Problem: at which share of Sr replaced by Ca does the maximum zone-centre vibration frequency of Sr2HgSn (I4/mmm) reach 182.08 cm⁻¹, within 3.00 cm⁻¹? Calculations with PBE in the unnamed plane-wave code answer this. The setting must be one of 0, 25, 50, 75 and 100 %, as no other runs are possible.

To begin, 75 % is tried, giving 175.59 cm⁻¹. Too low so far. A second run at 25 %, needed to see the direction, gives 146.49 cm⁻¹. The value moved away from the target. Going the other way, to 100 %, gives 190.30 cm⁻¹. Neither 75 % nor 100 % gives a result within the tolerance, although the target of 182.08 cm⁻¹ lies between them and no setting exists in between. The nearer one is 75 %, which gives 175.59 cm⁻¹. Interpolating linearly, the target would be reached at about 86 %.